For NiPdSi2 (P4mm), the aim is a lattice parameter c of 4.8904 Å, within 0.0010 Å. The pressure is varied, and each setting is calculated with PBEsol in VASP. Calculations are available only at 0, 1.5, 3 and 4.5 GPa.

At 0 GPa, the first calculation gives 4.8993 Å. Because pressure usually shortens the lattice parameters, the search can respond to a value that is too high in a definite way. It continues with 1.5 GPa. That run gives 4.8898 Å. The target of 4.8904 Å is thus met within the tolerance. The search ends after two runs. An interpolation between the runs places the exact value of 4.8904 Å near 1.41 GPa.